PBEsol calculations in Quantum ESPRESSO 7.5 locate the share of Pt replaced by Ir that gives Pt (fcc) an entropy at 298 K of 39.6 J/(K·mol of atoms), within 0.3 J/(K·mol of atoms). The setup permits calculations at 0, 25, 50, 75 and 100 % and at no other settings.

The search begins at 75 %, which gives 36.7 J/(K·mol of atoms). That lies below the target. One run cannot show which way to move, so the next run goes to 100 % and gives 35.0 J/(K·mol of atoms). The straight line through the two latest runs hits the target at about 32 %. We take 25 %, the nearest setting, and obtain 39.1 J/(K·mol of atoms). That moves toward the target but falls short, so we continue to 0 % and get 40.4 J/(K·mol of atoms). No setting meets the tolerance. The target of 39.6 J/(K·mol of atoms) lies between the results for the neighbouring settings 0 % and 25 %, but neither result comes close enough. The nearer one is 25 %, with 39.1 J/(K·mol of atoms), and a straight line between the two results reaches the target at about 15 %.